# Search over pressure for a chosen change in volume per atom of In2Co (Fddd)

I want the pressure that brings the change in volume per atom of In2Co (Fddd) to -2.662 %, within 0.300 %, and I find it through PET-OMat-S calculations in UPET 0.3.1. Calculations can be run at 2.5, 5, 7.5 and 10 GPa, but not at values in between or beyond these.

The first run, at 5 GPa, gives -5.093 %.

This is too low. To learn which way to move, I run a second point at 2.5 GPa, which gives -2.741 %.

That is within the tolerance, so the search stops here.